Matching the volume per atom of Fe7Ni (Cmmm) to a target by changing the biaxial strain in the (001) plane

Calculations with PBEsol in VASP are used to find at which biaxial strain in the (001) plane the volume per atom of Fe7Ni (Cmmm) comes to 11.147 Å³, within 0.020 Å³. The choice of setting is limited to 0, +1.2, +2.4 and +3.6 %.

A first calculation at 0 % yields 10.826 Å³. The current result is too low. It is known that stretching a crystal usually gives it more volume. This points to +2.4 %, which gives 11.141 Å³. This is within the tolerance, so the search ends.